To find the biaxial strain in the (001) plane at which ZrCu (Cm) has a density of 7.573 g/cm³ (within 0.006 g/cm³), I ran a series of PBEsol calculations in GPAW. Please keep in mind that only -1, -0.5, 0, +0.5 and +1 % can be computed. Intermediate settings are not accessible.

At 0 %, the calculation gives 7.614 g/cm³. At this point the result is too high. It is known that stretching a crystal usually lowers its density, so the search moves to +0.5 %. This gives 7.585 g/cm³. Still short of the target, though moving the right way. A run further along, at +1 %, gave 7.557 g/cm³. The search ends without a suitable setting. The target of 7.573 g/cm³ lies between the results for +0.5 % and +1 %, which are neighbouring settings, but neither result falls within the tolerance. The closer of the two is +0.5 %, with 7.585 g/cm³. A linear interpolation between the two results reaches the target at roughly +0.71 %.

Below is a summary of every run mentioned above, listed in the order in which it was made.

| strain (%) | density (g/cm³) |
|---|---|
| 0 | 7.614 |
| 0.5 | 7.585 |
| 1 | 7.557 |